The volume per atom of MnSe (R-3m) should come to 19.731 Å³, within 0.050 Å³. Calculations in MACE with MACE-MPA-0 show at which biaxial strain in the (0001) plane this happens. Runs are possible only at -2, -1, 0, +1 and +2 %.

A run at +2 % opens the search with 20.517 Å³. The value so far is too high. Since stretching a crystal usually gives it more volume, the next run uses 0 %. It gives 20.084 Å³. The linear estimate from the last two runs is about -1.6 %. We run at -2 %, the closest available setting, and get 19.633 Å³. The target lies between the results at -2 % and 0 %, so the next run uses -1 %, between the two. It gives 19.861 Å³. -2 % and -1 % sit next to each other in the list of settings. Their results enclose 19.731 Å³, but each misses it by more than the tolerance. The search stops here with -2 % as the closest, at 19.633 Å³. A straight line between the two points crosses the target near -1.6 %.